Here the search runs over 9 crystals that contain hafnium: the aim is a transverse speed of sound of 2.01 km/s, within 0.09 km/s, and each candidate is calculated on its own with PBEsol in Quantum ESPRESSO. The candidates and their known values of mean atomic mass are these:

```
candidate,structure,mean atomic mass (u)
HfNi2Sn,Heusler,103.65
Hf2Au,I4/mmm,184.65
ScHfN2,P4/mmm,62.87
ZrHfN2,P-6m2,74.43
ZrHfSiGeO8,I-4,41.54
HfNbN2,P4/mmm,74.85
HfInAu,half-Heusler,163.43
YHf2B6,R-3m,56.75
HfSi2GeO8,C222,36.27
```

The choice is guided by what earlier results show for crystals that contain hafnium: those with a higher mean atomic mass mostly have a lower transverse speed of sound. The first candidate is ZrHfN2, with a transverse speed of sound of 3.94 km/s. To bring the value down, the next choice has a higher mean atomic mass: HfInAu, at 163.43 u, giving 2.16 km/s. A linear estimate from the two latest results places the target at about 170.93 u in mean atomic mass. Hf2Au, at 184.65 u, is the closest remaining candidate, giving 2.00 km/s. That settles it: this is the crystal that meets the target of 2.01 km/s.